Here we search 15 crystals that contain indium for one with a band gap of 2.1 eV, accepting a deviation of 0.1 eV. The calculations, made one candidate at a time, use r2SCAN in VASP. Earlier calculations have already given the formation energy of every candidate. These values are collected in the following table.

| candidate | formation energy (eV/atom) |
|---|---|
| Hf2InPt2Sb (I-42d) | −1.05 |
| NbInAg2O5 (P4mm) | −1.45 |
| In4SbAs2P (Pm) | −0.31 |
| GaInCdSiAs4 (I-4) | −0.31 |
| InTl2Bi3 (P4/mmm) | 0.07 |
| LaYIn2O6 (P4/mmm) | −2.39 |
| InBi (NiAs type) | 0.04 |
| YAlIn2N4 (Pm) | −0.86 |
| Al2In3Sb5 (C2) | −0.25 |
| In3Te2S (I4/mmm) | −0.41 |
| AlInCdTe4 (I-4) | −0.55 |
| Al2In4Sb3N3 (P3m1) | −0.07 |
| InGe3H3O6 (R3m) | −1.05 |
| In3As2P (I-4m2) | −0.38 |
| In6As4PN (Pm) | −0.26 |

Earlier results for crystals that contain indium show that those with a higher formation energy mostly have a smaller band gap. We use this trend to guide our choice. The first candidate is In3Te2S, with a calculated band gap of 0.0 eV. The result falls short of the target. Following the rule of thumb, we move to a lower formation energy and calculate LaYIn2O6, whose formation energy is −2.39 eV/atom. The result is 2.1 eV. With this result we have found the crystal we were looking for, and no further candidates need to be examined.